# Tuning the volume per atom of Ga2SbAs (P3m1) through the share of As replaced by P

At which share of As replaced by P does the volume per atom of Ga2SbAs (P3m1) reach 25.75 Å³, within 0.08 Å³? We answer this with PBE calculations in the unnamed plane-wave code. The calculations are limited to a fixed set of settings, namely 0, 33.3, 66.7 and 100 %.

At 100 %, the starting point, the result is 25.26 Å³.

With the first run already at an end of the range and its value too low, there was just one direction left to go. Moving that way to 33.3 % gave 26.29 Å³.

A linear estimate from the last two results puts the target near 68 %. We therefore run at 66.7 %, the closest available setting, and obtain 25.77 Å³.

This meets the tolerance, and the search ends here, having taken three runs in total.